Looking through crystals of space group Pmm2 for a target volume per atom

I looked for a crystal with a volume per atom of 27.4 Å³, within 0.7 Å³, among 11 crystals of space group Pmm2, working through them one at a time with r2SCAN in VASP.

The table below lists the mean atomic mass of each candidate, which was already known.

| candidate | mean atomic mass (u) |
|---|---|
| CoPtAsP | 89.98 |
| GaIn5As6 | 91.11 |
| WMoC2 | 75.95 |
| Ga4BiSb3 | 106.64 |
| HfTi2Pb3O9 | 69.32 |
| Sc3Al2GaN6 | 28.55 |
| Ti2TaMoSi4 | 60.62 |
| KScSn2O6 | 41.75 |
| Zr2HfTiN4 | 58.10 |
| YHf2Nb | 134.70 |
| Ba2TiSnO6 | 53.72 |

For crystals of space group Pmm2, earlier results show the mean atomic mass and volume per atom mostly rise together: where the mean atomic mass is higher, the volume per atom is mostly larger as well. That guided the choice.

The search began with Ti2TaMoSi4, at 15.0 Å³.

That is too low, so next I took a crystal with a higher mean atomic mass: Ga4BiSb3, whose mean atomic mass is 106.64 u. It gave 29.6 Å³.

From a straight line through the last two results I estimated a mean atomic mass of about 99.71 u, and GaIn5As6, at 91.11 u, was the closest one still untried. Its result was 27.5 Å³.

That makes this crystal the one being looked for, and the search stops here.